The question is at which biaxial strain in the (0001) plane the in-plane stress of HfS2 (CdI2 type) reaches −4.35 GPa, within 0.70 GPa. Calculations with MACE-MPA-0+D3(BJ) in MACE 0.3.16 answer it. No runs can be made at settings other than -3, -1.5, +1.5 and +3 %.

The search starts at +3 %. The result is 4.67 GPa.

Status: the value is too high. Known relation: more stretching needs more tensile stress. Next setting: −1.5 %. Result: −2.91 GPa.

A straight line through the last two runs reaches the target at about −2.4 %. The nearest available setting is −3 %. It gives −6.23 GPa.

The settings −3 % and −1.5 % are neighbours in the range. The target of −4.35 GPa lies between their results. Neither result is within the tolerance. The closer one is −1.5 %, with −2.91 GPa. A straight line between the two results reaches the target at about −2.2 %.